For MoS2 (P6_3/mmc), the number of layers is varied until the band gap lies within 0.04 eV of 0.87 eV. The band gap at each setting is calculated with LDA (VWN) in FLEUR MaX-R8.1. All calculations used structures relaxed beforehand with PBE+D3(BJ). Runs are available only at 1, 2, 3 and 4 layers.

A first calculation at 1 layer yields 1.78 eV.
With the first run at an end of the range and its result too high, the remaining candidates lie on one side. 2 layers is run next and gives 1.14 eV.
The change was in the right direction but too small. Going further, to 3 layers, gives 0.93 eV.
The step helped but did not suffice. At 4 layers, further along, the result is 0.84 eV.
The result matches the target of 0.87 eV within the tolerance, so the search stops after four runs.